Locating the share of Ti replaced by Nb at which TiB2 (P6/mmm) reached the desired Poisson's ratio

The search concerned TiB2 (P6/mmm): at which share of Ti replaced by Nb would its Poisson's ratio be 0.12, within 0.01? It was carried out with PBEsol in Quantum ESPRESSO. No settings other than 0, 33.3, 66.7 and 100 % could be used for the runs.

At 33.3 %, the first calculation yielded 0.15. As the result lay above the target and the direction was not yet known, a second run was made at 0 %. This gave 0.12. The result was therefore close enough to the target of 0.12, and no further runs were made.